# A target minimum direct gap among crystals that contain arsenic

The aim is to find which of 9 crystals that contain arsenic has a minimum direct gap of 0.99 eV to within 0.04 eV. Candidates are taken one at a time and calculated with PBEsol in VASP 6.6.1.

For each candidate, the volume per atom from earlier calculations is listed here.

| candidate | structure | volume per atom (Å³) |
|---|---|---|
| Al3GaSbAs3 | R3m | 24.366 |
| B3AsP2 | P3m1 | 12.232 |
| Al4Ga2As5P | P3m1 | 22.414 |
| BaBiAsO6 | P312 | 15.444 |
| Ga4InAsP4 | R3m | 21.624 |
| Sr3As4 | Fdd2 | 27.774 |
| Al3Sb2As | I-4m2 | 27.092 |
| Ga6AsP5 | Cm | 20.502 |
| Na4HgAs2 | R-3m | 27.914 |

In crystals that contain arsenic, as earlier results show, the minimum direct gap mostly decreases as the volume per atom becomes larger. This served as our guide in the search.

1. First we calculate Ga6AsP5 and obtain 1.39 eV.
2. Since the value is too high, the next choice is Al4Ga2As5P, with a larger volume per atom of 22.414 Å³. Its result is 0.99 eV.

Since this crystal meets the target, we stop here.